We look for the biaxial strain in the (001) plane that brings the density of MnAlCo2 (Heusler) to 7.274 g/cm³ (tolerance 0.010 g/cm³), using PET-OMat-S in UPET. Runs are possible only at -1.5, -0.75, 0, +0.75 and +1.5 %.

We start at 0 % and get 7.226 g/cm³. With the value too low, the search turns to −0.75 %, because stretching a crystal usually lowers its density. The run gives 7.275 g/cm³. The value falls within the tolerance. No further run is needed.